**Search among crystals that contain manganese for a target longitudinal speed of sound**

This report covers a search among 8 crystals that contain manganese for a longitudinal speed of sound of 4.947 km/s within 0.080 km/s. Each candidate is calculated separately with PET-OMat-S in UPET.

The known mean atomic mass of each candidate is listed below.

```
candidate           mean atomic mass (u)
MnFeNi5Pd (P4/mmm)                 63.83
MnCr2Fe (P4/mmm)                   53.69
MnFeB (P4/mbm)                     40.53
MnNiTeSe (P3m1)                    80.05
MnInNiCu (P4/nmm)                  73.00
Mn3NiPdPt (Pmm2)                   87.50
MnCoTe2 (P-3m1)                    92.27
MnFeAgO4 (Imma)                    40.38
```

Guiding rule, from earlier results for crystals that contain manganese: the mean atomic mass and the longitudinal speed of sound mostly move in opposite directions, so a higher mean atomic mass points to a lower longitudinal speed of sound. Run 1: MnCoTe2, 3.424 km/s. Too low. Moving to a lower mean atomic mass, MnFeNi5Pd (63.83 u) is calculated and yields 5.238 km/s. A straight line through the last two results puts the target at a mean atomic mass of about 68.39 u. Of the remaining candidates, MnInNiCu (73.00 u) is nearest. It gives 4.348 km/s. Status after three runs: no crystal found. The results and the search rule place the mean atomic mass of the wanted crystal between 63.83 u and 73.00 u, and no remaining candidate has a mean atomic mass there. Closest so far: MnFeNi5Pd, with 5.238 km/s.